Calculations with r2SCAN in the unnamed plane-wave code are used to find at which biaxial strain in the (001) plane the band gap of WMoO6 (Amm2) comes to 1.86 eV, within 0.02 eV. The crystal structures were relaxed beforehand with PBEsol. Only the settings -1.6, -0.8, 0, +0.8 and +1.6 % can be used.

First run: 0 %, giving 1.66 eV. The value is below the target. To find the direction, we run at +0.8 % and get 1.56 eV.

A straight line through the last two runs reaches the target at about −1.60 %. The nearest available setting is −1.6 %. It gives 1.90 eV. The target lies between the results at −1.6 % and 0 %. The next run is at −0.8 %, between the two. It gives 1.78 eV. The target of 1.86 eV lies between the results for −1.6 % and −0.8 %, which are neighbouring settings. Neither result is within the tolerance. The closest is −1.6 %, with 1.90 eV. A straight line between the two results reaches the target at about −1.33 %.

All runs described above are listed here in order.

| strain (%) | band gap (eV) |
|---|---|
| 0 | 1.66 |
| 0.8 | 1.56 |
| −1.6 | 1.90 |
| −0.8 | 1.78 |